Looking through films that contain nitrogen for the right ionisation energy

Which of these 11 films that contain nitrogen has an ionisation energy of 4.112 eV, within 0.090 eV? I calculated the ionisation energy one candidate at a time with PBE in VASP. The table lists the band gap of each candidate, known from previous calculations.

```
candidate	crystal structure	film	band gap (eV)
Al3PN2(110)	Cmc2_1	15.1 Å	2.36
YInB2N4(010)	Cm	4.3 Å	0.63
AlBN2(010)	Cm	6.7 Å	1.91
ZrWN2O2(010)	Pc	10.2 Å	2.12
Ba3BiN(10-10)	P6_3/mmc	20.2 Å	0.46
GaInAsN(11-20)	P3m1	3.7 Å	1.29
Sc3GaN4(100)	I4/mmm	4.5 Å	1.31
Ga2InN3(010)	Imm2	20.0 Å	0.72
LaNO4(110)	I4_1/amd	10.0 Å	3.12
YSc3Ga2In3N9(010)	–	7 Å, Ga at the surface	0.38
Al2Ga3N5(110)	–	8 Å, Al at the surface	1.42
```

The choice leans on earlier results for films that contain nitrogen, where a larger band gap has mostly meant a higher ionisation energy. Candidate 1 is Al3PN2(110), with an ionisation energy of 5.659 eV. The result is above the target, so the next candidate should have a smaller band gap. GaInAsN(11-20) has 1.29 eV and comes out at 5.122 eV. Too high. Going to a smaller band gap, I picked Ba3BiN(10-10) (0.46 eV), which gives 3.044 eV. The last two results, joined by a straight line, point to a band gap of about 0.89 eV. Among the candidates left, Ga2InN3(010) is nearest, with 0.72 eV, and gives 5.812 eV. A straight line through the last two results puts the target at a band gap of about 0.56 eV. Among the remaining candidates, YInB2N4(010) comes nearest, at 0.63 eV. It gives 4.149 eV. So this crystal is the one, and no further candidates need checking.